Which biaxial strain in the (001) plane gives Ni3Pt3SiGe2 (Pm) the volume per atom we want

This search looks for the biaxial strain in the (001) plane that gives Ni3Pt3SiGe2 (Pm) a volume per atom of 12.97 Å³, within 0.02 Å³. All runs use PBEsol in Quantum ESPRESSO. Only a fixed set of settings is available for runs, namely -4.5, -3, -1.5 and 0 %.

The first run, at 0 %, gives 13.26 Å³. The value so far is too high. Since stretching a crystal usually gives it more volume, the next setting to try is −3 %, and it gives 12.97 Å³. The target of 12.97 Å³ is met within the tolerance, and the search ends here.